Selecting from films that contain magnesium by ionisation energy

Which of these 11 films that contain magnesium has an ionisation energy of 5.94 eV, within 0.04 eV? We calculate the ionisation energy with r2SCAN in VASP 6.6.1, one candidate at a time. Before these calculations, the structures had been relaxed with PBEsol, which is not the method used for the values here. Before starting, it helps to look at what is already known. The band gap of each candidate has been calculated before and is given below.

| candidate | crystal structure | film | band gap (eV) |
|---|---|---|---|
| MgGeAs2(110) | I-42d | 8.4 Å | 1.047 |
| Na2Mg2SbAs(110) | Pmma | 9.0 Å | 1.353 |
| MgS(001) | rock salt | 12.9 Å | 3.413 |
| MgCdSeS(11-20) | R3m | 8.3 Å | 2.654 |
| MgZn3O4(11-20) | P3m1 | 6.5 Å | 2.247 |
| MgHg2Te2S(100) | Imm2 | 8.9 Å | 0.890 |
| MgF2(001) | rutile | 7.6 Å | 6.860 |
| MgSiN2(110) | – | 10 Å, Mg at the surface | 3.141 |
| MgCdSe2(110) | Pmn2_1 | 7.6 Å | 1.389 |
| Mg5SeS4(11-20) | R3m | 6.0 Å | 3.475 |
| MgHfTiO5(001) | C2/m | 10.1 Å | 2.191 |

For films that contain magnesium, earlier results give a useful rule: the band gap and the ionisation energy mostly rise together, so a larger band gap points to a higher ionisation energy. We let this guide the search.

For MgCdSeS(11-20), our first candidate, the calculation gives 6.36 eV. Since we are above the target, we move to a smaller band gap. The candidate is MgHfTiO5(001) (2.191 eV), and it gives 5.91 eV. So this crystal fits the target within the tolerance, and we stop here.